**Sb4Te5Se (Cm): setting the mean nearest-neighbour distance by pressure**

Target: a mean nearest-neighbour distance of 2.8510 Å for Sb4Te5Se (Cm), within 0.0004 Å. The setting varied is pressure, and each run uses PBE+D3(BJ) in VASP. The available settings are limited to 0, 2, 4 and 8 GPa.

The first run, at 0 GPa, gives 2.8520 Å. The value so far is too high. Since pressure usually brings the atoms closer together, the next setting is 2 GPa, which gives 2.8509 Å. This is within the tolerance, so the search ends.